This search uses r2SCAN in VASP to find the biaxial strain in the (100) plane at which Sr3ZrHfTiO9 (Amm2) reaches a strain normal to the plane of -0.85 % within 0.09 %. Keep in mind that the search is limited to the settings -1.5, -0.75, +0.75 and +1.5 %, because runs can only be carried out at these.

We begin at -1.5 % and obtain 0.86 %. The result so far is too high. Since a crystal that is stretched in a plane usually gets thinner across it, the next setting should lie on the side that corrects this, so we ran +0.75 %, which gave -0.44 %. Drawing a straight line through the last two results, we expect the target near +1.46 %. We take the closest setting we can, +1.5 %, and get -0.86 %. That is close enough to the target of -0.85 %, and no further runs were needed. In total the search took three runs.